We vary the pressure for Ba2CaTeO6 (Fm-3m). The goal is a density of 6.07 g/cm³, within 0.03 g/cm³. The calculations use PET-OMat-S+D3(BJ) in UPET. The calculations can be done only at 0, 3, 6 and 12 GPa.

The first run is at 0 GPa. It gives 5.94 g/cm³. Our value is too low. It is known that pressure raises the density. This points to 6 GPa as the next setting. With 6 GPa, the value is 6.23 g/cm³.

By a straight line through the last two points, the target lies at about 2.7 GPa. We run at 3 GPa, the nearest setting. This gives 6.09 g/cm³. The result agrees with 6.07 g/cm³ within the tolerance. The search ends after three runs.

The next table collects the runs described so far. They are listed in the order they were made.

| pressure (GPa) | density (g/cm³) |
|---|---|
| 0 | 5.94 |
| 6 | 6.23 |
| 3 | 6.09 |